**A crystal with a set maximum zone-centre phonon frequency without LO shift among crystals that contain fluorine**

Looking among 16 crystals that contain fluorine for a maximum zone-centre phonon frequency without LO shift of 456 cm⁻¹ within 20 cm⁻¹. Maximum zone-centre phonon frequency without LO shift is calculated for one candidate at a time, with PET-MAD-S 1.6 in UPET.

The table gives the mean nearest-neighbour distance of each candidate, taken from earlier calculations.

| candidate | mean nearest-neighbour distance (Å) |
|---|---|
| HfZnF6 (R-3) | 2.007 |
| BaAsF (Cmcm) | 2.599 |
| HgPbF3 (R3c) | 2.421 |
| Cs2AgPdF6 (Fm-3m) | 2.309 |
| CuGePF (P4/mmm) | 2.196 |
| CsGeI2F (P4/mmm) | 2.861 |
| Na2CaZnF6 (P4/mmm) | 2.179 |
| InH2F (P4/mmm) | 1.941 |
| LiMgAlF6 (P312) | 1.851 |
| Ag5Cl4F (I4/mmm) | 2.530 |
| Cs2NF (Imm2) | 2.889 |
| CuPbPF (P4/mmm) | 2.278 |
| CaCdF4 (Pmmn) | 2.335 |
| Cs2AuPdF6 (Fm-3m) | 2.311 |
| Cs2RbBiF6 (Fm-3m) | 2.537 |
| Cs2CuPdF6 (Fm-3m) | 2.290 |

In earlier results for crystals that contain fluorine, the maximum zone-centre phonon frequency without LO shift is mostly lower when the mean nearest-neighbour distance is larger. This is used to pick candidates.

Run 1 is Ag5Cl4F, with maximum zone-centre phonon frequency without LO shift at 221 cm⁻¹.

The value lies below the target, and a candidate with a smaller mean nearest-neighbour distance is taken: Cs2AuPdF6 (2.311 Å), which gives 428 cm⁻¹.

Linear estimate from the last two results: mean nearest-neighbour distance about 2.281 Å. Closest remaining is CuPbPF, at 2.278 Å, giving 363 cm⁻¹.

Against the rule of thumb, CuPbPF lies further from the target. Mean nearest-neighbour distance is not the whole story. Continuing. Since the result was too low, the search moved to Na2CaZnF6, a crystal with a smaller mean nearest-neighbour distance of 2.179 Å. Its value was 561 cm⁻¹.

The last two results, joined by a straight line, reach the target at a mean nearest-neighbour distance of approximately 2.232 Å. The next candidate is therefore CuGePF (2.196 Å), giving 437 cm⁻¹.

This crystal meets the target of 456 cm⁻¹ within tolerance. Search ends.